# Searching crystals that contain titanium for a target density

Using MACE-MPA-0 in MACE, we look through 10 crystals that contain titanium one by one for a density of 5.69 g/cm³, within 0.20 g/cm³.

The following table lists the candidates together with their mean atomic mass, known beforehand.

```
candidate,structure,mean atomic mass (u)
ZrTiSi4,C2/m,42
TiSbTe2Se2,Pm,97
TiAl4Mo,F222,42
Ti3NiSi8,Pm-3m,36
TiRu2Sn,Heusler,92
Ti2VCrC4,C2/m,31
BaCaTi2O6,P-6m2,37
Zr2TiNbSi4,Pm,54
TiSi4C5,R3m,22
TiNb3Co8,P-4m2,67
```

Earlier results for crystals that contain titanium show that those with a higher mean atomic mass mostly have a higher density, which guides the choice. The first candidate is BaCaTi2O6, and its density comes out as 4.39 g/cm³. Too low, then, so we look for a higher mean atomic mass and pick Zr2TiNbSi4 (54 u). The result is 5.50 g/cm³. That makes this the crystal we were after, and the search is complete.